# Search over thickness of a film with (100) faces for a prescribed mean nearest-neighbour distance of Mg3Zn2O5 (C2/m)

To identify the thickness of a film with (100) faces giving a mean nearest-neighbour distance of 1.9724 Å (tolerance 0.0070 Å) for Mg3Zn2O5 (C2/m), we performed PBEsol calculations in the unnamed plane-wave code at several settings. Runs are available at 4.3, 8.6, 12.9 and 17.3 Å and at no other settings.

Starting at 12.9 Å, we obtain 2.0074 Å. Since the first value is above the target and its dependence on the setting is not yet known, a second run at 17.3 Å was made. The result is 2.0334 Å. This moves away from the target. Going in the opposite direction to 8.6 Å yields 1.9754 Å. This meets the target within the tolerance, and the search is therefore complete.